**Density of crystals of three elements: search for a target value**

To identify a crystal with a density of 3.51 g/cm³ (tolerance 0.30 g/cm³) among 11 crystals of three elements, candidates were calculated sequentially with PBE in VASP.

For all candidates the mean atomic mass is available in advance:

```
candidate  structure  mean atomic mass (u)
CoNiRu          P3m1                  72.9
Sc2Ge2O7        C2/m                  31.6
TaWGe2          R-3m                 127.5
Na3PSe4        I-43m                  52.0
Mg6Te5Se        P3m1                  71.9
Sn3SeS2         Immm                  83.2
WSiGe             Cm                  94.9
TaNbSe5         Imma                  95.5
Zn4CdO5           Cm                  45.4
BaMg2Al2          Cm                  48.0
ZrRu3B2       P6/mmm                  69.3
```

In earlier results for crystals of three elements, mean atomic mass and density mostly increase together. Candidates are chosen accordingly. The first candidate is BaMg2Al2. Its density comes out as 2.87 g/cm³. Since the value is below the target, Na3PSe4 is chosen next for its higher mean atomic mass of 52.0 u. It yields 3.44 g/cm³. The result matches the target, which identifies this crystal as the one sought and ends the search.